Search among 13 crystals of two elements for a transverse speed of sound of 1.7 km/s, within 0.1 km/s. Method: SevenNet-l3i5 in SevenNet 0.13.0, one candidate per run.

Known mean atomic mass for all candidates:

```
candidate     structure  mean atomic mass (u)
Ca2Si      antifluorite                    36
Cr3Rh5             Amm2                    84
NiRu11             Pmm2                    98
Si7C               Pmm2                    26
NbMo          CsCl type                    94
TiH2             I4/mmm                    17
CeO2           fluorite                    57
TiCu          CsCl type                    56
Ga2O3              R-3c                    37
Mg11Co2           I-43m                    30
NiB           CsCl type                    35
AgPt3        Cu3Au type                   173
AuPt            WC type                   196
```

Earlier results for crystals of two elements show that those with a higher mean atomic mass mostly have a lower transverse speed of sound. This guides the choice of candidates. Starting with Ga2O3, the calculation gives 3.7 km/s. A candidate with a higher mean atomic mass should bring the value down. The next one is AgPt3, whose mean atomic mass is 173 u, and it gives 1.7 km/s. This crystal is the one sought. Search complete.